**Target lattice parameter a for MgZn2O3 (Imm2) through adjustment of the pressure**

We want to find the pressure at which MgZn2O3 (Imm2) has a lattice parameter a of 3.190 Å, give or take 0.004 Å. The runs use MACE-MPA-0 in MACE 0.3.16. Only the settings 0, 5, 10, 15 and 20 GPa can be computed, and the search is restricted to these values.

The search begins at 0 GPa, with a result of 3.275 Å. The result so far is too high, and pressure usually shortens the lattice parameters. On that basis the search continues with 5 GPa, which returns 3.243 Å. From the last two runs, a linear estimate gives about 13.3 GPa. At 15 GPa, the nearest available setting, the result is 3.212 Å. A linear estimate from the last two runs puts the target near 22.1 GPa. We run at 20 GPa, the closest setting available, and get 3.193 Å. Since this is within the tolerance, we stop here.